The question is at what share of Se replaced by S the lattice parameter a of SrSe (rock salt) equals 6.066 Å, give or take 0.010 Å. Each run is a PET-OMAD-S+D3(BJ) calculation in UPET. Calculations can be done at 0, 25, 50, 75 and 100 % and at no other setting.

A first run at 75 % comes out at 5.952 Å. That falls short of the target. A second run at 100 % should show the direction, and it gives 5.895 Å. Going by a straight line through the last two results, the target should be near 25 %. At 25 %, the nearest setting, we get 6.062 Å. That is within the tolerance, so the search stops here.